The task was to find the isotropic strain at which the volume per atom of MgS (rock salt) reached 18.39 Å³, within 0.10 Å³. This was answered with calculations using PBEsol in the unnamed plane-wave code. Only the settings -3, -2.5, -2, -1.5, -1, -0.5, 0, +0.5, +1.5, +2, +2.5 and +3 % were accessible to the calculations.

We started at +3 %, which gave 19.01 Å³. Because a stretched lattice has more volume per atom, a value that was too high pointed towards -0.5 %. The run at -0.5 % gave 17.13 Å³. Drawing a straight line through the last two results gave about +1.85 % for the target. The run at +2 %, the nearest possible setting, gave 18.46 Å³. This was within the tolerance, and the search ended there.